At which share of Au replaced by In does the distance to the site's neighbours of Au (fcc) reach 2.908 Å, within 0.001 Å? Calculations with PET-OMAD-S in UPET 0.3.1 answer this. Results can be obtained at 0, 3.7, 6.25 and 12.5 % only.

A first calculation at 3.7 % yields 2.895 Å. This is below the target. To learn which way to go, a second run is made at 0 %. It gives 2.883 Å. A straight line through the last two runs reaches the target near 7.7 %. The nearest available setting is 6.25 %, which gives 2.900 Å.

That moved toward the target but stopped short. A run further on, at 12.5 %, gives 2.909 Å. The result is close enough to the target. No further runs are needed. Interpolation between the runs puts exactly 2.908 Å at about 11.81 %.